**Screening crystals that contain nickel for their maximum zone-centre phonon frequency without LO shift**

The task here is to find, among 13 crystals that contain nickel, a crystal whose maximum zone-centre phonon frequency without LO shift is 257.22 cm⁻¹ within 10.00 cm⁻¹. Each candidate is calculated in turn with PET-OMat-S in UPET. The mean atomic mass of each candidate is already known and is listed in the table below.

| candidate | structure | mean atomic mass (u) |
|---|---|---|
| Sm2NiSnO6 | P4/mmm | 57.41 |
| GdNi2Si3 | P6/mmm | 59.82 |
| Al4Ni2AgIr | P4/mmm | 65.68 |
| Ni7RuSi8 | Cm | 46.04 |
| HfNiSi2 | Pmma | 73.34 |
| Ni2HgSe3 | P-3m1 | 92.48 |
| NiPtW | Imm2 | 145.87 |
| Al6Ni4CuPt | Pm | 54.61 |
| TiNi4Mo | C2/m | 63.10 |
| Mn4Co3Ni | P4/mmm | 56.91 |
| NiCuRh2F12 | P-1 | 34.75 |
| NiSb | NiAs type | 90.23 |
| Ni2Rh | CdI2 type | 73.43 |

Earlier results for crystals that contain nickel show that those with a higher mean atomic mass mostly have a lower maximum zone-centre phonon frequency without LO shift. We use this to guide the choice among the candidates. The search opens with Ni7RuSi8, which gives 434.15 cm⁻¹. This is too high, so the next candidate should have a higher mean atomic mass. We take Ni2Rh, with a mean atomic mass of 73.43 u, and obtain 263.49 cm⁻¹. This is close enough to the target of 257.22 cm⁻¹, so this is the crystal we set out to find.